# Screening crystals that contain sulfur for a target minimum direct gap

Calculations with PBE in GPAW are used to identify which of 17 crystals that contain sulfur has a minimum direct gap of 1.55 eV, within 0.08 eV. The candidates are treated one at a time. All values refer to crystal structures that had been relaxed with PBEsol in an earlier step. The mean atomic mass of each candidate is already known and is listed below.

```
candidate         mean atomic mass (u)
ZrSO (P2_13)                        46
ZnS (wurtzite)                      49
Zr2HfSnS8 (I-4)                     61
Sr2SO (P4/mmm)                      56
NaLaS2 (R-3m)                       57
Zn5Cd3S8 (P3m1)                     58
HfZnCu2S4 (I-4)                     62
ZnPbS2 (P-4m2)                      84
Mg2SeS (P3m1)                       40
CaZrAu2S4 (Pc)                      82
BeCdSeS (R3m)                       58
Cd4Se3S (Pm)                        90
Ag3AsS3 (R3c)                       71
Mg5Cd3S8 (Cmm2)                     45
Ag2S (Pn-3m)                        83
CdHgSnSe2S2 (C2)                    93
Sc2PbS4 (Pnma)                      61
```

Within crystals that contain sulfur, earlier results show a smaller minimum direct gap mostly accompanying a higher mean atomic mass, which guides the selection. The first candidate is Cd4Se3S, whose minimum direct gap comes out as 0.72 eV. The result lies below the target. Moving to a lower mean atomic mass, the next candidate is Ag3AsS3, at 71 u, and it gives 1.43 eV. A straight line through the last two results puts the target at a mean atomic mass of about 68 u. Of the remaining candidates, HfZnCu2S4 comes nearest (62 u), and it gives 1.60 eV. This identifies the crystal sought, after three runs.